Task: find the pressure at which RhIrO4 (Cmmm) has a mean nearest-neighbour distance of 1.935 Å, within 0.002 Å. The runs use PBEsol in the unnamed plane-wave code. We can run the calculation at 0, 4, 8, 12 and 16 GPa only.

We begin at 12 GPa and get 1.916 Å.

At this point the value is too low. The next setting follows from a known fact: pressure usually brings the atoms closer together. So we take 4 GPa. This gives 1.934 Å. The result is close enough to 1.935 Å. The search ends after two runs.